Finding a wanted minimum optical phonon frequency among crystals of space group R-3

Among 12 crystals of space group R-3, one is sought whose minimum optical phonon frequency equals 94.9 cm⁻¹ within 6.0 cm⁻¹. Each candidate is calculated in turn with PBEsol in VASP 6.6.1. From earlier calculations, the mean nearest-neighbour distance is known for every candidate. The values are shown below.

```
candidate  mean nearest-neighbour distance (Å)
MgZrB2O6                                  1.53
MgHfB2O6                                  1.53
ScAlBi2O6                                 2.03
Li8GeO6                                   1.92
RbSbF6                                    2.04
CaGeO3                                    1.97
Li8TiO6                                   1.92
CsSbF6                                    2.06
ZnSnO3                                    2.03
MgTiB2O6                                  1.51
Li8SnO6                                   1.92
LiTaO3                                    1.96
```

For crystals of space group R-3, earlier results show a general trend: where the mean nearest-neighbour distance is larger, the minimum optical phonon frequency is mostly lower. This trend guides the choice.

The first calculation is made for MgHfB2O6 and yields 163.6 cm⁻¹. Since the result is above the target, a crystal with a larger mean nearest-neighbour distance is chosen next. This is Li8GeO6, whose mean nearest-neighbour distance is 1.92 Å, and its result is 204.6 cm⁻¹. The calculation for Li8GeO6 does not follow the expected trend and takes the result further from the target. This indicates that more than the mean nearest-neighbour distance is involved, and the search carries on. Since the result is above the target, a crystal with a larger mean nearest-neighbour distance is chosen next. This is RbSbF6, whose mean nearest-neighbour distance is 2.04 Å, and its result is 62.7 cm⁻¹. This is too low, so the next candidate should have a smaller mean nearest-neighbour distance: LiTaO3, with 1.96 Å. It gives 115.4 cm⁻¹. A straight line through the last two results places the target at a mean nearest-neighbour distance of about 1.99 Å. Of the remaining candidates, CaGeO3 comes nearest, with 1.97 Å, and it gives 185.8 cm⁻¹. The result for CaGeO3 moved away from the target, against the rule of thumb, so the mean nearest-neighbour distance is not the only factor that matters. The search continues. Since the result is above the target, a crystal with a larger mean nearest-neighbour distance is chosen next. This is ScAlBi2O6, whose mean nearest-neighbour distance is 2.03 Å, and its result is 95.3 cm⁻¹. This is close enough to the target of 94.9 cm⁻¹, and the search among the crystals ends here.